### Finding the biaxial strain in the (001) plane that gives Ti4NbN5 (I4/m) a desired strain normal to the plane

To find out which biaxial strain in the (001) plane gives Ti4NbN5 (I4/m) a strain normal to the plane of -1.01 %, within 0.10 %, we carry out a series of r2SCAN calculations in VASP. Calculations are available only at the following settings: -3, -1.5, +1.5 and +3 %.

Starting at -3 %, the result is 1.29 %. The value so far is too high. Since a crystal that is stretched in a plane usually gets thinner across it, the next setting to try is -1.5 %, which gives 0.67 %. A linear estimate from the last two points puts the target near +2.6 %, so we run at +3 %, the closest setting, and obtain -1.40 %. From a linear estimate based on the last two runs, the target should be reached near +2.2 %. The closest setting we can use is +1.5 %, and it yields -0.69 %. Between +1.5 % and +3 % the result passes through -1.01 %, but no available setting lies close enough to it. The best we can offer is +1.5 %, which gives -0.69 %. If the results change linearly between the two settings, the target would be met at about +2.2 %.